From a set of 12 crystals of four elements, a crystal with an effective electron mass of 0.091 mₑ, within 0.020 mₑ, is to be found. For this, LDA calculations in VASP are carried out on one candidate after another. All calculations used structures that had previously been relaxed with PBEsol.

Values of the minimum direct gap from earlier calculations are available for all candidates and are collected below.

```
candidate          minimum direct gap (eV)
Mg2ZrGeO6 (Pmm2)                      2.80
Zr2HfSiO8 (Amm2)                      3.49
Sr4GeSnO8 (C2/m)                      2.83
LuYSi2O7 (C2)                         4.68
BaZr2PbO6 (Amm2)                      3.70
ScGaInN3 (P3m1)                       1.80
TlHClF (Ima2)                         2.58
AlInCdTe4 (I-4)                       1.10
LaAl2BiO6 (R32)                       2.74
Ba2SrTi3O9 (Amm2)                     2.32
AlGa2InS6 (R3)                        1.13
Sr2ZrHfO6 (I4/m)                      3.86
```

Among crystals of four elements, earlier results indicate that a larger minimum direct gap mostly goes with a larger effective electron mass. The search uses this as a guide.

The first candidate is BaZr2PbO6, with a calculated effective electron mass of 0.607 mₑ. To bring the result down, a candidate with a smaller minimum direct gap is needed. The next calculation is for AlGa2InS6, with a minimum direct gap of 1.13 eV, and gives 0.104 mₑ. This crystal is therefore the one sought, and the search ends here.